The aim was to find, among 10 crystals that contain indium, one whose estimated Vickers hardness is 4.7 GPa to within 0.1 GPa. I used PET-OMAD-S+D3(BJ) in UPET and calculated one candidate at a time. The table below lists the bulk modulus of each candidate, taken from earlier calculations.

| candidate | structure | bulk modulus (GPa) |
|---|---|---|
| InP | zinc blende | 71.0 |
| Ga2In3As5 | Imm2 | 62.4 |
| Al2In5SbAs6 | Imm2 | 59.9 |
| Al2In4B2Sb3As5 | C2 | 66.8 |
| InSb | zinc blende | 37.1 |
| GaInAs2 | Pmm2 | 62.7 |
| InN | zinc blende | 137.6 |
| AlIn2P3 | P3m1 | 74.5 |
| AlIn2Sb3 | C222_1 | 48.6 |
| InAs | zinc blende | 58.0 |

Among crystals that contain indium, earlier results show that those with a higher bulk modulus mostly have a higher estimated Vickers hardness. I used this to guide the choice.

The first candidate is GaInAs2, and its estimated Vickers hardness comes out as 4.5 GPa. That is too low, so I turned next to a crystal with a higher bulk modulus: Al2In4B2Sb3As5, whose bulk modulus is 66.8 GPa. It gives 4.5 GPa. Since the result is too low, the next candidate has a higher bulk modulus. I chose InP (71.0 GPa), which gives 4.7 GPa. This crystal meets the target of 4.7 GPa, and I ended the search here.